Among 11 crystals of three elements, one with a density of 4.649 g/cm³ within 0.200 g/cm³ is sought. Candidates are calculated one after the other with PBE+D3 using CP2K 2026.2. The following table lists the known mean atomic mass of each candidate.

| candidate | mean atomic mass (u) |
|---|---|
| K3HI2 (P4/mmm) | 62.0 |
| Zn5PbS6 (P3m1) | 60.5 |
| Hg3AsP (P-6m2) | 141.5 |
| Ga4SbAs3 (Amm2) | 78.2 |
| AlIn2P3 (I-4m2) | 58.3 |
| Ga6Sb5As (Cm) | 91.8 |
| HgGeO3 (R32) | 64.2 |
| In2PN (P3m1) | 68.7 |
| SrSbP (P4/nmm) | 80.1 |
| AlBAs2 (P3m1) | 46.9 |
| Ag2AuCl3 (P-3m1) | 86.5 |

Earlier results for crystals of three elements show that those with a higher mean atomic mass mostly also have a higher density. This tendency guides the choice of candidates here.

The search begins with Hg3AsP, for which the calculation gives 8.945 g/cm³. To lower the result, a candidate with a lower mean atomic mass is selected, namely Ag2AuCl3 (86.5 u). It yields 6.794 g/cm³. The result is above the target, which points to a crystal with a lower mean atomic mass. For AlIn2P3, with a mean atomic mass of 58.3 u, the value obtained is 4.020 g/cm³. The straight line defined by the last two results reaches the target at a mean atomic mass of approximately 64.7 u. The next calculation is therefore made for HgGeO3, whose mean atomic mass of 64.2 u is closest, and gives 8.690 g/cm³. Drawing a straight line through the two most recent results, the target corresponds to a mean atomic mass of roughly 59.1 u. Among the candidates left, Zn5PbS6, with 60.5 u, lies closest, and its calculation gives 4.671 g/cm³. The deviation from the target lies within the tolerance. This crystal is accordingly the one sought, found after five runs.